### Volume per atom screening across crystals of three elements

Target: volume per atom equal to 16.229 Å³ within 0.400 Å³, among 14 crystals of three elements. Method r2SCAN, code VASP 6.6.1, one candidate per run. Mean atomic mass is available for all candidates beforehand:

```
candidate         structure  mean atomic mass (u)
NiCu2Ag               I-4m2                  73.4
GeSnPb                 Imm2                 132.8
CoSiGe         half-Heusler                  53.2
Mg3ZnO4                Cmmm                  25.3
Ta5Al2C3               R-3m                  99.5
Sc2GaN3                Immm                  33.6
GdGaO3     cubic perovskite                  55.0
Al2SiO5                 P-1                  20.3
TiCr3N2                Imm2                  38.6
Nb4AsP3                  C2                  67.4
HfRu3N4                C2/m                  67.2
Ti6AlNi                Pm-3                  46.6
In3Ni3Sn2                Pm                  94.7
Na3BN2               P2_1/c                  18.0
```

For crystals of three elements, previous results show a trend: higher mean atomic mass, mostly larger volume per atom. The choice of candidates follows it.

First candidate: CoSiGe, with a volume per atom of 13.458 Å³. The result is too low. Nb4AsP3, whose mean atomic mass is 67.4 u and so higher, gives 16.331 Å³. That is close enough to 16.229 Å³ to be within the tolerance, so this crystal is the one sought.